The question here is the share of Se replaced by S at which Fe2Se3 (R-3c) attains a lattice parameter c of 14.5238 Å, within 0.0400 Å, and it is answered by calculations with r2SCAN in VASP 6.6.1. Runs could be performed at 0, 33.3, 83.3 and 100 % and at no other settings.

Starting at 83.3 %, the value obtained is 14.1440 Å. Too low as it stands, the result leaves the direction open, so the next run is placed at 33.3 %. It gives 14.5432 Å. Since this is within the tolerance of the target value, the search was complete after two runs.